# Search among tin vacancies in crystals that contain oxygen for a target defect formation energy

The aim was to find, among 13 tin vacancies in crystals that contain oxygen, one whose defect formation energy is 10.611 eV to within 0.300 eV. I used r2SCAN in VASP and calculated one candidate at a time. Values of the outward shift of the neighbours from earlier calculations are available for all candidates. They are listed here.

```
candidate,crystal structure,defect,mean outward shift of neighbours (Å)
ZnSnO3,R32,"Sn vacancy, cell of 39 atoms",0.17
Cd2SnO4,spinel,"Sn vacancy, cell of 27 atoms",0.31
WSnO4,I4_1md,"Sn vacancy, cell of 23 atoms",0.13
Rb2Sn2O3,R-3m,"Sn vacancy, cell of 27 atoms",0.26
SnSiO4,Cmmm,"Sn vacancy, cell of 23 atoms",0.12
Al2SnPbO6,R3,"Sn vacancy, cell of 39 atoms",0.22
Ba2ZrSnO6,Fm-3m,"Sn vacancy, cell of 39 atoms",0.10
Zn2Sn3O8,P6_3mc,"Sn vacancy, cell of 25 atoms",0.11
Sn2SO3,R-3m,"Sn vacancy (6-fold site), cell of 23 atoms",0.37
HfSn3O8,Pmmm,"Sn vacancy (site 3 of 3), cell of 23 atoms",0.12
GeSn3O8,Pmmm,"Sn vacancy (site 1 of 3), cell of 23 atoms",0.07
Zn2SnO4,spinel,"Sn vacancy, cell of 27 atoms",0.22
HfSiSn2O8,Immm,"Sn vacancy, cell of 23 atoms",0.17
```

I relied on a trend seen in earlier results for tin vacancies in crystals that contain oxygen: where the outward shift of the neighbours is larger, the defect formation energy mostly falls.

1. The first candidate is the Sn vacancy in GeSn3O8, and its defect formation energy comes out as 12.945 eV.
2. Since the result is too high, the next candidate has a larger outward shift of the neighbours. I chose the Sn vacancy in HfSn3O8 (0.12 Å), which gives 13.399 eV.
3. The result for the Sn vacancy in HfSn3O8 moved away from the target, against the rule of thumb, so the outward shift of the neighbours is not all that counts. I continue the search. Since the result is too high, the next candidate has a larger outward shift of the neighbours. I chose the Sn vacancy in ZnSnO3 (0.17 Å), which gives 10.583 eV.

I therefore take this crystal as the answer to the search, after three runs in total.